Candidates are taken from 11 crystals that contain cobalt and calculated one by one with UPET at the PET-OMat-S level, until one has a formation energy within 0.02 eV/atom of -0.29 eV/atom.

The table lists the mean nearest-neighbour distance of every candidate, taken from earlier calculations.

```
candidate,structure,mean nearest-neighbour distance (Å)
CoPtSi,half-Heusler,2.387
VMn5Co4,P4/mmm,2.478
Sc3CoBC3,Cm,1.882
MnCoB2,Pmn2_1,1.975
VCoSi4,R-3m,2.352
Co8NiRu,P3m1,2.466
Fe4Co3Pt,P4/mmm,2.466
MnFeCo2,P4/mmm,2.478
MnCoPt2,P3m1,2.569
Fe3Co,P4/mmm,2.463
Co2Ni2PdPt,P3m1,2.511
```

In earlier results for crystals that contain cobalt, mean nearest-neighbour distance and formation energy mostly rise together: a larger mean nearest-neighbour distance means a higher formation energy. This informs which candidate is tried.

The search starts with VMn5Co4, which gives -0.07 eV/atom. Above target. A candidate with a smaller mean nearest-neighbour distance is taken: VCoSi4, mean nearest-neighbour distance = 2.352 Å, giving -0.28 eV/atom. The crystal sought has been found, after two runs.